# Which thickness of a hydrogen-capped film with (110) faces gives the target ionisation energy in SiGe (zinc blende)

At which thickness of a hydrogen-capped film with (110) faces does the ionisation energy of SiGe (zinc blende) reach 4.70 eV, to within 0.01 eV? Calculations with rSCAN in GPAW answer this. Geometries come from an earlier relaxation with PBEsol. The available settings are 5.9, 9.8, 13.7 and 17.6 Å, and no others.

The first run, at 5.9 Å, gives 4.90 eV.

Since the first run sat at the edge of the available settings and its value was too high, the remaining settings all lie on one side. Of these, 9.8 Å is tried next and gives 4.70 eV. That is within the tolerance, so the search ends here.